Search over pressure for a prescribed lattice parameter a in ZrSnPb2O6 (Amm2)

Target: a lattice parameter a of 8.211 Å (tolerance 0.007 Å) for ZrSnPb2O6 (Amm2), adjusted through the pressure. Method: PET-OMat-S, UPET 0.3.1. The computed settings are restricted to 0, 3, 6 and 9 GPa.

A first run was made at 0 GPa. It gives 8.263 Å. It is known that pressure usually shortens the lattice parameters. As the value so far is too high, the next run used 6 GPa and yielded 8.163 Å. From a straight line through the previous two runs, the target is expected at about 3.1 GPa. The next run was therefore made at 3 GPa and gives 8.211 Å. The deviation from the target of 8.211 Å is within the tolerance, and the search ends after three runs.